## Screening of crystals of four elements for a target density of states near the Fermi level

Which of 14 crystals of four elements has a density of states near the Fermi level of 0.382 states/eV per atom, to within 0.010 states/eV per atom, is determined by calculating one candidate after another with PBEsol+D3 in GPAW 26.7.0. The geometries were not relaxed in these calculations but had been optimized earlier with PBEsol.

Known values of the mean atomic mass are collected for every candidate in the table below.

<table>
<tr><th>candidate</th><th>structure</th><th>mean atomic mass (u)</th></tr>
<tr><td>AlInSbN</td><td>P3m1</td><td>69.39</td></tr>
<tr><td>GaAgSeO</td><td>Pm</td><td>68.14</td></tr>
<tr><td>ZnGeSn2N4</td><td>I-4</td><td>53.93</td></tr>
<tr><td>LiCu4Bi2P</td><td>P4/mmm</td><td>88.76</td></tr>
<tr><td>AuHgPbAs2</td><td>Cm</td><td>150.92</td></tr>
<tr><td>AuHgPbP2</td><td>Cm</td><td>133.34</td></tr>
<tr><td>BiSbTe2Se</td><td>Imm2</td><td>132.98</td></tr>
<tr><td>Al2Ga2SbN3</td><td>Pm</td><td>44.65</td></tr>
<tr><td>Ga3SbAsP</td><td>P3m1</td><td>72.80</td></tr>
<tr><td>Ba2LiSbO4</td><td>P4/mmm</td><td>58.42</td></tr>
<tr><td>Si3GeSnC3</td><td>P3m1</td><td>38.95</td></tr>
<tr><td>AlGaAsN</td><td>P3m1</td><td>46.41</td></tr>
<tr><td>CdHg3Te3Se</td><td>P4/mmm</td><td>146.99</td></tr>
<tr><td>CaLi4MgSi2</td><td>R3m</td><td>18.54</td></tr>
</table>

In earlier results for crystals of four elements, the mean atomic mass and the density of states near the Fermi level mostly increase together. This relation, limited to crystals of four elements, served as a guide in the search. The search is started with AlGaAsN, which gives 0.137 states/eV per atom. This result is too low, so a crystal with a higher mean atomic mass is taken next: BiSbTe2Se, with a mean atomic mass of 132.98 u. It gives 0.648 states/eV per atom. The straight line through the latest two results reaches the target near a mean atomic mass of 87.92 u. LiCu4Bi2P, whose mean atomic mass of 88.76 u is the closest of the remaining candidates, is calculated next and gives 0.376 states/eV per atom. This crystal is thus the one sought, and no further candidates were calculated. In total, three runs were made.